**Finding a crystal with a chosen surface energy among films that contain zinc**

Among 8 films that contain zinc, one with a surface energy of 0.36 J/m² (tolerance 0.04 J/m²) is sought. Candidates are calculated one after the other with PBEsol+D3 in SIESTA. Earlier calculations provide the mean nearest-neighbour distance for every candidate, as summarised below.

| candidate | crystal structure | film | mean nearest-neighbour distance (Å) |
|---|---|---|---|
| ZnF2(110) | rutile | 10.2 Å | 1.9820 |
| ZnHg2Te3(010) | Imm2 | 13.8 Å | 2.6934 |
| ZnS(110) | zinc blende | 9.6 Å | 2.2905 |
| K2Zn6O7(100) | P4_2/mnm | 10.8 Å | 2.0146 |
| ZnO(110) | zinc blende | 4.8 Å | 1.8993 |
| Zn3Te2Se(11-20) | P3m1 | 6.4 Å | 2.5225 |
| Zn2CdO3(100) | Cmc2_1 | 10.1 Å | 1.9623 |
| MgZnSe2(11-20) | R3m | 4.1 Å | 2.4306 |

Since earlier results for films that contain zinc show that a larger mean nearest-neighbour distance mostly goes with a lower surface energy, the mean nearest-neighbour distance serves as a guide in this search.

The first candidate is ZnF2(110), and its surface energy comes out as 0.85 J/m². To bring the value down, we go to a larger mean nearest-neighbour distance. The candidate ZnS(110), at 2.2905 Å, gives 0.84 J/m². This is too high, so a crystal with a larger mean nearest-neighbour distance is next: Zn3Te2Se(11-20), whose mean nearest-neighbour distance is 2.5225 Å. It gives 0.55 J/m². Following a straight line through the last two results, the target should lie near a mean nearest-neighbour distance of 2.6745 Å. The closest remaining candidate, ZnHg2Te3(010) at 2.6934 Å, gives 0.35 J/m². This is the crystal that was looked for, so the search ends here.